Finding the biaxial strain in the (001) plane at which PtSn4 (Ccce) attains a chosen volume per atom

This section concerns the biaxial strain in the (001) plane needed for the volume per atom of PtSn4 (Ccce) to reach 24.234 Å³, within a tolerance of 0.060 Å³. I ran MACE-MPA-0 calculations in MACE 0.3.16 at successive settings. Calculations can be carried out only at the following settings: -2, -1, 0, +1 and +2 %.

The first run, at 0 %, gave 24.516 Å³.

Given that stretching a crystal usually gives it more volume, and that the value so far was too high, the appropriate next setting was -1 %. At this setting I found 24.238 Å³. With this value inside the tolerance, I stopped the search after two runs in total.